Finding a target electron affinity for WMoS4 (single layer) by varying the biaxial strain in its plane

We want to find the biaxial strain in its plane at which WMoS4 (single layer) has an electron affinity of 4.44 eV, allowing 0.03 eV either way. Each run is a calculation with r2SCAN in GPAW. Runs are available at 0, +1, +2 and +4 % and at no other settings.

Our starting point is 0 %, which gives 4.27 eV. The value from the first run, made at the end of the range, is too low. The remaining settings all lie on one side, so +1 % comes next. It yields 4.43 eV. We are now close enough to the target of 4.44 eV, and the search is complete after two runs.